The task is to find, among 11 crystals that contain nitrogen, one with a minimum direct gap of 0.84 eV ± 0.20 eV. Candidates are calculated one by one with r2SCAN+D3(BJ) in VASP. The crystal structures used here were relaxed beforehand with PBEsol. The mean atomic mass of each candidate is listed below. These values are already known.

```json
[
  {"candidate": "Mg4SbNCl2", "structure": "I-4m2", "mean atomic mass (u)": 38},
  {"candidate": "ZnGe2SnN4", "structure": "Cm", "mean atomic mass (u)": 48},
  {"candidate": "NaN3", "structure": "C2/m", "mean atomic mass (u)": 16},
  {"candidate": "Si3Ge3N8", "structure": "C2", "mean atomic mass (u)": 30},
  {"candidate": "GaAlN2", "structure": "Pmc2_1", "mean atomic mass (u)": 31},
  {"candidate": "GaInN2", "structure": "Cm", "mean atomic mass (u)": 53},
  {"candidate": "GaIn2N3", "structure": "Cmcm", "mean atomic mass (u)": 57},
  {"candidate": "CaSnNCl", "structure": "R3m", "mean atomic mass (u)": 52},
  {"candidate": "InAlN2", "structure": "Pmc2_1", "mean atomic mass (u)": 42},
  {"candidate": "AlN", "structure": "wurtzite", "mean atomic mass (u)": 20},
  {"candidate": "AlBPN", "structure": "Pmc2_1", "mean atomic mass (u)": 21}
]
```

In crystals that contain nitrogen, mean atomic mass and minimum direct gap mostly move in opposite directions, according to earlier results. So a higher mean atomic mass points to a smaller minimum direct gap. This guides the choice.

The search starts with ZnGe2SnN4, whose minimum direct gap is 1.11 eV.

The result lies above the target. Next is GaInN2, with a higher mean atomic mass of 53 u. It gives 0.84 eV.

This crystal matches the target. The search ends after two runs.